Biaxial strain in the (001) plane required for a given mean nearest-neighbour distance of SiGeSn2O8 (P2/m)

This section determines the biaxial strain in the (001) plane required for SiGeSn2O8 (P2/m) to reach a mean nearest-neighbour distance of 1.9266 Å within 0.0010 Å. All runs were performed in MACE at the MACE-MPA-0 level. The runs are restricted to the settings 0, +1.5, +3 and +4.5 %.

The search was started at 0 %, where a value of 1.8998 Å was obtained.

Because stretching a crystal usually moves its atoms apart, a result that is too low indicates on which side the next setting lies. +1.5 % was therefore run, giving 1.9079 Å.

A linear estimate from the last two results places the target near +5.0 %. The closest available setting is +4.5 %, which gave 1.9261 Å.

The required value of 1.9266 Å is reproduced within the tolerance. No further settings were tried.